This page tracks a search: what biaxial strain in the (11-20) plane brings the band gap of ZnGeO3 (R-3) to 2.406 eV, to within 0.020 eV? The calculations use PBEsol in VASP. We pick the answer from -1.5, 0, +1.5 and +3 %, because those are the only settings we can run.

Our first run uses 0 % and returns 2.330 eV. Since the value is too low and one point gives no direction, we add a run at −1.5 %, which yields 2.417 eV. That is close enough to the target of 2.406 eV, and the search ends.